At what biaxial strain in the (11-20) plane does the volume per atom of Ge2SnTe2Se (P-3m1) come to 26.24 Å³, within 0.06 Å³? Calculations with PBEsol in VASP answer this. Values exist only at 0, +1, +2 and +3 %, with no intermediate settings.

At +2 % the result is 26.61 Å³. It is known that stretching a crystal usually gives it more volume. As the value obtained so far is too high, +1 % is chosen next and yields 26.24 Å³. The result matches the target of 26.24 Å³ within the tolerance, so the search ends after two runs.